Calculations with MACE-MPA-0 in MACE 0.3.16 are used to track down the pressure at which the lattice parameter c of TiTaNb2Ru4 (Amm2) comes to 8.466 Å, allowing a margin of 0.003 Å. Runs are available at 0, 2, 4 and 6 GPa and at no other settings.

At 0 GPa, the opening run comes out at 8.490 Å. It is known that pressure usually shortens the lattice parameters. Since the value found so far is too high, the search shifts accordingly to 4 GPa, where the result is 8.445 Å. A linear estimate from the last two runs points to roughly 2.1 GPa, so the next run uses the nearest available setting, 2 GPa, and yields 8.466 Å. This is within the tolerance of the target value, so no further runs are needed.